Calculations with VASP 6.6.1 at the r2SCAN level are used to find the biaxial strain in the (0001) plane at which InAlSb2 (R3m) has a mean nearest-neighbour distance of 2.6961 Å ± 0.0020 Å. Runs exist for -2, -1, 0, +1 and +2 % only. Other settings are not covered.

The search starts at 0 %, which gives 2.7150 Å. -1 % is chosen next. The value so far is too high, and stretching a crystal usually moves its atoms apart. The run with -1 % gives 2.7058 Å.

Fitting a straight line to the last two results puts the target near -2.1 %. The run at -2 %, the closest available setting, gives 2.6969 Å. This is within the tolerance, and the search ends.